## Screening crystals that contain lithium for a target elastic constant C11

Which of 11 crystals that contain lithium has an elastic constant C11 of 30 GPa, within 4 GPa? The elastic constant C11 is calculated with SevenNet-0 in SevenNet 0.13.0, one candidate at a time.

The table lists the mean nearest-neighbour distance of every candidate, taken from earlier calculations.

```
candidate           mean nearest-neighbour distance (Å)
LiGa2AgO4 (P3m1)                                 1.9101
LiSbF4 (R-3m)                                    2.1732
LiGa2Ni (Heusler)                                2.5632
LiInO (P4/mmm)                                   2.1834
BaLiBi (P-62m)                                   3.3396
Na2Li2SeS (R3m)                                  2.7156
Ba2LiAlO4 (P4/mmm)                               2.1014
LiSc4Pb (P-6m2)                                  2.9897
LiLaSb2 (P4/nmm)                                 3.0020
Li3Y (Fm-3m)                                     3.1329
LiGa2Pt (Heusler)                                2.6768
```

The choice is guided by earlier results for crystals that contain lithium: where the mean nearest-neighbour distance is larger, the elastic constant C11 is mostly lower.

Calculated first, LiSbF4 has an elastic constant C11 of 93 GPa. Too high, so next is LiSc4Pb, with its larger mean nearest-neighbour distance (2.9897 Å). It comes out at 73 GPa. The result exceeds the target, so the search moves to a larger mean nearest-neighbour distance: BaLiBi (3.3396 Å) yields 25 GPa. Joining the last two results by a straight line points to a mean nearest-neighbour distance of about 3.3032 Å. Among the rest, Li3Y, at 3.1329 Å, is closest. Its result is 31 GPa. This is the crystal the search was for, and no further candidate is checked.